Searching crystals that contain zinc for a crystal with a target formation energy

Among 10 crystals that contain zinc, I searched for one whose formation energy is -2.1320 eV/atom to within 0.0800 eV/atom. Each candidate was calculated separately with MACE-MPA-0 in MACE 0.3.16. The table below gives the mean nearest-neighbour distance of each candidate, taken from earlier calculations.

| candidate | structure | mean nearest-neighbour distance (Å) |
|---|---|---|
| Zn2GePbO6 | R3 | 1.98 |
| Cs2Zn3SeN2 | P6/mmm | 2.46 |
| ZnHg2Te3 | Imm2 | 2.75 |
| ZnAl2GeO6 | P-6m2 | 1.87 |
| Ti2Zn | P6_3/mmc | 2.66 |
| ZnSnSbP | Pmm2 | 2.53 |
| Ba2ZnGeO5 | Pmm2 | 2.07 |
| ZnCuTe2 | P4/mmm | 2.81 |
| SrZn2Sb2 | P-4m2 | 2.83 |
| ZnCuTeS | R3m | 2.37 |

Earlier results for crystals that contain zinc link the two properties: a larger mean nearest-neighbour distance mostly means a higher formation energy. I pick the candidate accordingly. I began with Ti2Zn, whose formation energy I calculated as -0.1249 eV/atom. Since the value exceeds the target, I took ZnAl2GeO6, whose mean nearest-neighbour distance is smaller at 1.87 Å. The result was -2.1087 eV/atom. That matches the target of -2.1320 eV/atom within the tolerance, so this is the crystal I was after.